The question here is at which pressure the lattice parameter c of ZnAu2GeS4 (I-42m) reaches 11.853 Å, within 0.004 Å. It is answered with SevenNet-l3i5+D3(BJ) calculations in SevenNet. For this question the available runs cover 0, 1.5, 3, 4.5 and 6 GPa only.

Starting at 0 GPa, the calculation gives 11.845 Å. The opening run sat at the end of the available range and fell short of the target. Only one direction is left to try, so 1.5 GPa follows, with a result of 11.855 Å.

With this the result falls inside the tolerance, so no further runs are needed. Exactly 11.853 Å would correspond, by interpolation between the runs, to about 1.20 GPa.